### Screening crystals that contain copper for a target mean nearest-neighbour distance

Which of 11 crystals that contain copper has a mean nearest-neighbour distance of 2.1171 Å, to within 0.0300 Å? We calculate the mean nearest-neighbour distance with HISS in the unnamed plane-wave code, one candidate at a time. For every candidate the mean atomic mass is known beforehand, and we list it below.

```
candidate	structure	mean atomic mass (u)
AlGa2Cu3O6	C2/m	37.76
Ga2CuAgTe2S2	C2	78.77
Cu3P	ReO3 type	55.40
Co2NiCuSn4	C2/m	89.37
TiCu	P4/nmm	55.71
GaCu5Hg2	Fmmm	98.58
Al6Cu3PtRu2	P4/mmm	62.48
CaCuAs	P6_3/mmc	59.52
CaCu2O3	Pmmn	35.86
CdCu2PbTeS3	Cm	83.81
TlCuTe2	I-42d	130.78
```

For crystals that contain copper, earlier results suggest that mean atomic mass and mean nearest-neighbour distance mostly rise together. A candidate with a higher mean atomic mass is therefore likely to have a larger mean nearest-neighbour distance, and we choose accordingly.

First we calculate AlGa2Cu3O6 and find 1.8755 Å.

Since we are below the target, we choose a crystal with a higher mean atomic mass. Al6Cu3PtRu2, at 62.48 u, gives 2.5696 Å.

By a straight-line estimate, we want a mean atomic mass of about 46.36 u. The remaining candidate closest to this is Cu3P, at 55.40 u, and it gives 2.1978 Å.

The search stops here without finding the crystal. The rule we followed, together with what we have computed, points to a mean atomic mass between 37.76 u and 55.40 u, but no candidate left to try has a value there. Of the crystals examined, Cu3P came nearest, with 2.1978 Å.